Selection of a crystal with a chosen formation energy from crystals of space group Pmm2

The goal is a crystal with a formation energy of -1.5837 eV/atom, within 0.1000 eV/atom, from among 13 crystals of space group Pmm2. Each candidate is computed separately using MACE-MPA-0 in MACE.

Values of the mean nearest-neighbour distance from earlier calculations are given below for all candidates.

\begin{tabular}{lr}
\hline
candidate & mean nearest-neighbour distance (Å) \\
\hline
KAlTeS & 2.59 \\
Si7Sn & 2.40 \\
GeBi2Te2Se2 & 2.83 \\
BaCaTi2O6 & 2.02 \\
SiGeSn2 & 2.55 \\
Mo2AsP & 2.46 \\
MgCdSnO3 & 2.04 \\
Ge2SnAs & 2.79 \\
Mn2FeCu4Pt & 2.61 \\
FeCuRe2 & 2.63 \\
TaWMo2P4 & 2.44 \\
ZrTi3Si8 & 2.52 \\
SrZr2PbO6 & 2.17 \\
\hline
\end{tabular}

Previous results for crystals of space group Pmm2 relate the two properties. Those with a larger mean nearest-neighbour distance mostly have a higher formation energy, and this directs the choice.

The calculation for Si7Sn, the first candidate, yields 0.0620 eV/atom.

The result exceeds the target. The next candidate should have a smaller mean nearest-neighbour distance, and MgCdSnO3, at 2.04 Å, is chosen. It yields -1.6135 eV/atom.

This is the crystal sought. The search ends after two runs.